### Tuning the volume per atom of Cu6SbAsSe8 (Amm2) through the biaxial strain in the (001) plane

The aim of this part of the work was to locate the biaxial strain in the (001) plane for which the volume per atom of Cu6SbAsSe8 (Amm2) equals 22.572 Å³ within a tolerance of 0.020 Å³. The calculations were carried out with PET-OMat-S in UPET 0.3.1. Since runs are possible only at -0.75, 0, +0.75 and +1.5 %, the answer is restricted to these values.

The first calculation, at 0 %, gives 22.691 Å³.

It is known that stretching a crystal usually gives it more volume. As the current result was too high, this pointed to −0.75 % as the next setting, and the run there gave 22.578 Å³. This value lies within the tolerance, so the search was complete after two runs.